### Which biaxial strain in the (001) plane gives AuTe2I (Pmma) the right volume per atom

At which biaxial strain in the (001) plane does AuTe2I (Pmma) reach a volume per atom of 31.5 Å³, within 0.1 Å³? We answer that by running r2SCAN calculations in VASP. Keep in mind that the choices are -2.4, -1.2, 0, +1.2 and +2.4 %. We can't do a run at any other setting.

At 0 %, the result is 31.9 Å³. We know that stretching a crystal usually gives it more volume. With the current value too high, the sensible next step is -2.4 %, and that gives 31.1 Å³. From a straight line through the last two runs, the target should be around -1.2 %. We run at -1.2 %, the nearest available setting, and get 31.5 Å³. This result meets the target within the tolerance, and with three runs made, we're finished.

Here are all the runs from above, in the order we did them.

| strain (%) | volume per atom (Å³) |
|---|---|
| 0 | 31.9 |
| -2.4 | 31.1 |
| -1.2 | 31.5 |